Goal: find the pressure at which the lattice parameter b of MgHgH3F (Amm2) is 6.4657 Å, give or take 0.0200 Å. The calculations are done with PW91 in SIESTA 5.4.2. The available settings are 0, 2, 4 and 8 GPa, and no others can be run.

Our first run is at 0 GPa, with a result of 6.5680 Å. We know that pressure usually shortens the lattice parameters. With the current value too high, that points toward 4 GPa, which comes out at 6.3536 Å. A straight line through the last two runs reaches the target at about 1.9 GPa. The nearest available setting is 2 GPa, which gives 6.4560 Å. This is close enough to the target of 6.4657 Å, which ends the search after three runs.